This section identifies a crystal among 9 crystals that contain selenium whose density equals 6.16 g/cm³ within 0.06 g/cm³. Each candidate is calculated in turn with PBE in CP2K.

The table below lists the mean atomic mass, which we know in advance for all candidates.

```
candidate,structure,mean atomic mass (u)
Na2Bi2SeS3,Imm2,80
Ag2As2TeSe2S3,Cm,75
CdSnSeS,P4/mmm,86
InAuSe2,P3m1,117
BaSrZr2Se6,P-6m2,88
Ta2Se8I,I422,102
SnSe,rock salt,99
MnHg5Te4Se2,Cm,144
KCu4Se3,P4/mmm,66
```

In earlier results for crystals that contain selenium, crystals with a higher mean atomic mass mostly show a higher density. The search relies on this trend.

Our first calculation, for Na2Bi2SeS3, gives 5.27 g/cm³.

Since the result is too low, the next candidate has a higher mean atomic mass. Ta2Se8I (102 u) gives 5.95 g/cm³.

A straight line through the last two results puts the target at a mean atomic mass of about 109 u. Of the remaining candidates, InAuSe2 comes closest (117 u) and gives 6.61 g/cm³.

The results to date and the search rule narrow the mean atomic mass of the wanted crystal to the range from 102 u to 117 u. No candidate that we have not yet tried falls within it, so the search stops after three runs. The closest value comes from Ta2Se8I, at 5.95 g/cm³.